Which of 8 crystals that contain tin has a bulk modulus of 72.72 GPa, within 0.40 GPa? The bulk modulus is calculated for one candidate at a time with GFN1-xTB in tblite 0.8.0.

Earlier calculations give the mean nearest-neighbour distance of each candidate. They are listed below.

| candidate | structure | mean nearest-neighbour distance (Å) |
|---|---|---|
| Si7GeSn4 | Pm | 2.4449 |
| Si4SnC5 | Imm2 | 1.9233 |
| Si4GeSn3 | Pm | 2.4556 |
| Si7Ge4Sn3 | Cm | 2.4501 |
| Si21Ge2Sn | Cmm2 | 2.4141 |
| Si4Ge7Sn3 | R3m | 2.4909 |
| Ge5Sn7 | Pmm2 | 2.6272 |
| Si3GeSn2 | Imm2 | 2.5082 |

Among crystals that contain tin, those with a larger mean nearest-neighbour distance mostly have a lower bulk modulus. The search uses this as a guide.

The first candidate is Si4GeSn3. Its bulk modulus comes out at 66.87 GPa. Below the target. The search turns to Si21Ge2Sn, whose mean nearest-neighbour distance is 2.4141 Å, a smaller value. Its result is 77.20 GPa. Too high. Si7GeSn4 is chosen next for its larger mean nearest-neighbour distance of 2.4449 Å. The result is 73.02 GPa. This crystal is the match. The search took three runs.